Matching a target Young's modulus within crystals that contain nitrogen

Which of 12 crystals that contain nitrogen reaches a Young's modulus of 355.6 GPa within 20.0 GPa? We answer this by calculating each candidate in turn with LDA in GPAW 26.7.0. Previous calculations supply the formation energy for each candidate, listed here.

| candidate | structure | formation energy (eV/atom) |
|---|---|---|
| Ti3InN4 | Pm-3m | −1.351 |
| Li4Zn4PN3 | P-43m | −0.405 |
| BN | wurtzite | −1.554 |
| Au4BrN | P-43m | 0.580 |
| B2PN | P3m1 | −0.419 |
| HfNbN2 | P4/mmm | −1.785 |
| GaN | wurtzite | −0.716 |
| ScN | rock salt | −2.323 |
| YScN2 | P4/mmm | −2.109 |
| Au3N | ReO3 type | 0.860 |
| Zr4PN3 | Pm-3m | −1.680 |
| ScAlN2 | R-3m | −1.878 |

Among crystals that contain nitrogen, a higher formation energy mostly goes with a lower Young's modulus, according to earlier results. The search uses this to pick the next candidate.

ScN comes first and gives 424.4 GPa.

Since the value lies above the target, we choose a higher formation energy and calculate YScN2 (−2.109 eV/atom), which gives 359.7 GPa.

With this result the search finds its crystal and stops after two runs.